Among 17 crystals that contain zinc, a crystal is sought with a band gap of 4.7 eV, within a tolerance of 0.1 eV. The band gap of each candidate is calculated in turn with PBEsol, using Quantum ESPRESSO.

For each candidate, the formation energy has been determined in earlier calculations. These values are collected below.

| candidate | structure | formation energy (eV/atom) |
|---|---|---|
| LiZn | Fd-3m | -0.20 |
| ZnPbSeS | P3m1 | -0.47 |
| MgZnO2 | I4_1/amd | -2.08 |
| Rb4SrMgZn2F12 | I4/mmm | -2.94 |
| MgZnCd2O4 | Amm2 | -1.51 |
| MgZnCd2 | Heusler | 0.03 |
| Mg2Zn2CdO5 | Cm | -1.84 |
| ZnBe2Br6 | C222 | -0.98 |
| ZnAl6Pd | Pmmm | -0.21 |
| MgZnCdTe3 | P6_3mc | -0.50 |
| Zn4HgAs3 | P4/mmm | 0.02 |
| ZnOsAs2 | R3m | 0.41 |
| MgZn3Se2S2 | Cm | -0.85 |
| RbZnF3 | cubic perovskite | -2.55 |
| Zn4Se3S | Pm | -0.69 |
| TiZnN2 | I-42d | -0.96 |
| Zn3Cd2O5 | R3m | -1.23 |

The choice is guided by a trend in earlier results for crystals that contain zinc: those with a higher formation energy mostly show a smaller band gap.

The first candidate is MgZnO2, for which the band gap comes out as 1.9 eV. To raise the result, the search moves to a lower formation energy, selecting Rb4SrMgZn2F12 (-2.94 eV/atom). The value obtained is 4.7 eV. This crystal is therefore the one sought, and the search ends.